At which biaxial strain in the (0001) plane does the density of ZrNCl (R-3m) reach 4.929 g/cm³, within 0.020 g/cm³? You answer this with LDA calculations in Quantum ESPRESSO. You can run the calculation only at -4.5, -3, -1.5 and 0 %.

At -1.5 %, the first calculation yields 4.793 g/cm³. The current value is too low. From physics we know that stretching a crystal usually lowers its density, so -4.5 % is the sensible next choice. It yields 4.975 g/cm³. The target lies between the results at -4.5 % and -1.5 %, so the next run uses -3 %, between the two. It gives 4.882 g/cm³. No setting reaches the target of 4.929 g/cm³. The neighbouring settings -4.5 % and -3 % give results on either side of it, but neither lies within the tolerance. The closer one is -4.5 %, with 4.975 g/cm³. A straight line between the two results crosses the target at about -3.8 %.